The biaxial strain in the (0001) plane at which the strain normal to the plane of Mg4TeSeS2 (P3m1) attains -1.25 %, to within 0.20 %, is to be determined. For this purpose, calculations are carried out with PBEsol using SIESTA. The settings open to calculation are restricted to -2, -1, +1 and +2 %.

At -2 %, the first run yields 2.22 %. Because the current result is too high and a crystal that is stretched in a plane usually gets thinner across it, the search proceeds to +1 %. The value found there is -1.26 %. The tolerance is thereby met, and no further runs are needed. Interpolation between the runs places the exact value of -1.25 % at about +0.99 %.